Among 11 crystals of space group R-3, the aim was to find one with a band gap of 4.11 eV, within 0.20 eV. Each candidate was calculated separately with LDA (VWN) in FLEUR MaX-R8.1. For the geometry, structures that had previously been relaxed with PBEsol were used.

The following table lists the candidates with their mean atomic mass, which did not need to be calculated.

```
candidate,mean atomic mass (u)
LiTaO3,47.18
CdSnO3,55.82
CaSnO3,41.36
AlFeBi2O6,59.68
ScGaO3,32.54
Sn,118.71
ScInO3,41.55
GaInO3,46.51
GeSn3O8,46.40
La2AlRuO6,50.19
LiAsF6,24.48
```

Earlier results for crystals of space group R-3 showed that those with a higher mean atomic mass mostly had a smaller band gap, and this was used to guide the choice of candidates.

The search began with ScInO3. Its band gap came out as 3.18 eV.

Since the result was below the target, I moved to a lower mean atomic mass and took ScGaO3 (32.54 u). This gave 4.13 eV.

This crystal was therefore the one sought, found after two runs.